Question: which of 8 crystals that contain nitrogen has a band gap of 2.64 eV, within 0.10 eV? The band gap is calculated for one candidate at a time, with PBE in VASP.

Known mean nearest-neighbour distance values for the candidates, from earlier calculations:

```
candidate         mean nearest-neighbour distance (Å)
Hf2Ti3CN4 (R3m)                                2.1823
Sc3In2N5 (R-3m)                                2.2792
Sc3Al2BN6 (P3m1)                               1.8796
Al3BN4 (P3m1)                                  1.7701
La4AsN3 (Pm-3m)                                2.7932
HfCrCN (R3m)                                   2.1550
ZrHfCN (Cm)                                    2.2963
Y3Al2BN6 (P3m1)                                1.9280
```

Among crystals that contain nitrogen, a larger mean nearest-neighbour distance mostly goes with a smaller band gap, according to earlier results. The choice follows this.

Run 1 is ZrHfCN. Result: 0.00 eV. The result is below target. Next comes Al3BN4, whose mean nearest-neighbour distance is smaller at 1.7701 Å, and it gives 4.20 eV. On a linear estimate, the required mean nearest-neighbour distance is about 1.9655 Å. The nearest remaining crystal, Y3Al2BN6 with 1.9280 Å, gives 1.66 eV. A straight line through the last two results puts the target at a mean nearest-neighbour distance of about 1.8671 Å. Nearest among those left is Sc3Al2BN6 (1.8796 Å), which gives 2.70 eV. This is the crystal that was looked for, so the search stops here.